Target: a volume per atom of 9.542 Å³ for Li3PO4 (Pmn2_1), within 0.009 Å³. The strain along [100] under uniaxial stress is varied in PBEsol runs with VASP 6.6.1. We can run at -3, -2, -1 and 0 % only.

Starting at -2 % gives 9.565 Å³.

Stretching a crystal usually gives it more volume. With the current value too high, the next setting is -3 %, which yields 9.521 Å³.

No setting meets the target 9.542 Å³. The neighbouring settings -3 % and -2 % bracket it without either result falling within tolerance, and -3 % comes closest with 9.521 Å³. Linear interpolation between them puts the target near -2.5 %.